Goal: one of 10 crystals of 5 elements with an effective electron mass of 0.524 mₑ, within 0.080 mₑ. Candidates are calculated singly with rSCAN in VASP 6.6.1. The geometries come from a prior relaxation carried out with r2SCAN.

I list below the known minimum direct gap of the candidates, as obtained in earlier calculations.

| candidate | minimum direct gap (eV) |
|---|---|
| Sc4HfSi2GeO14 (Cm) | 4.990 |
| YScAlInN4 (Cm) | 2.169 |
| BaSrZrTiO6 (Pmm2) | 3.194 |
| HfGa4Si2GeO14 (Cm) | 3.567 |
| MgZnCd3Te4Se (C222) | 1.397 |
| ZnCd3PbTe4Se (C222) | 1.047 |
| HfAl4Si2GeO14 (Cm) | 4.677 |
| ZnCd3HgTe4Se (C222) | 0.710 |
| ZnBeCd3Te4Se (C222) | 1.360 |
| HfIn4Si2GeO14 (Cm) | 3.121 |

In earlier results for crystals of 5 elements, the effective electron mass was mostly larger when the minimum direct gap was larger. This guides the search.

For ZnBeCd3Te4Se, the first candidate, the effective electron mass comes out as 0.126 mₑ. Below the target. A crystal with a larger minimum direct gap comes next, YScAlInN4 with 2.169 eV, giving 0.456 mₑ. With this crystal the search is complete after two runs.